The aim was to find the biaxial strain in the (0001) plane at which the mean nearest-neighbour distance of PtS2 (CdI2 type) reached 2.4014 Å, within 0.0010 Å. Each run was an LDA calculation in SIESTA 5.4.2. No runs were possible at settings other than -1, 0, +1 and +2 %.

At 0 %, the first result was 2.3842 Å.

At this point the result was too low. It is known that stretching a crystal usually moves its atoms apart, so the search moved to +2 %. This gave 2.4012 Å. This met the target within the tolerance. In all, two runs were made.